Which pressure gives TiC (rock salt) the volume per atom we want?

At which pressure does the volume per atom of TiC (rock salt) reach 9.76 Å³, to within 0.02 Å³? Calculations with PET-OMat-S in UPET can answer that. The search is confined to 0, 4, 8 and 12 GPa, as these are the only settings at which runs can be made.

The search opens at 0 GPa, with a result of 10.20 Å³. The result so far is too high, and physics points the way: pressure lowers the volume per atom. Moving accordingly to 8 GPa gives 9.89 Å³. A linear estimate puts the target at about 11.4 GPa. With 12 GPa as the closest available setting, the calculation returns 9.77 Å³. Close enough: the search is complete.